Which of 9 crystals that contain calcium has an elastic constant C33 of 99 GPa, within 8 GPa? The elastic constant C33 is calculated with PBEsol in the unnamed plane-wave code, one candidate at a time.

The volume per atom of every candidate is known from previous calculations and is tabulated as follows.

| candidate | volume per atom (Å³) |
|---|---|
| CaPt6B2 (P6/mmm) | 16.07 |
| CaSnO2 (P4mm) | 17.49 |
| Sr4CaO5 (I4/m) | 16.16 |
| Ba2Ca3As2O2 (I4/mmm) | 24.04 |
| Ca3MgC4N8 (R-3m) | 13.33 |
| CaHgSO (P6_3mc) | 19.40 |
| CaPd5 (P6/mmm) | 17.49 |
| CaMgZnO3 (P3m1) | 13.56 |
| CaCd2 (P6_3/mmc) | 24.11 |

The choice is guided by earlier results for crystals that contain calcium: in these, a larger volume per atom mostly accompanies a lower elastic constant C33.

1. Starting with CaPt6B2, the result is 434 GPa.
2. The value lies above the target. The next candidate has a larger volume per atom: CaCd2, at 24.11 Å³, which gives 104 GPa.

This crystal is the one sought, and the search ends here.